Using PBEsol in VASP, runs at several settings of the strain along [0001] under uniaxial stress are made until the volume per atom of AlGePbH (P3m1) lies within 0.030 Å³ of 18.375 Å³. Calculations are available only at -1.5, 0, +1.5 and +3 %.

At 0 %, the first run yields 18.319 Å³. Given that stretching a crystal usually gives it more volume and that the present value is too low, the next run uses +1.5 %. Its result is 18.478 Å³. The search ends without a match. Settings 0 % and +1.5 % are neighbours and bracket 18.375 Å³, yet both results fall outside the tolerance. The nearest result is 18.319 Å³, from 0 %, and a straight line between the two gives the target at roughly +0.5 %.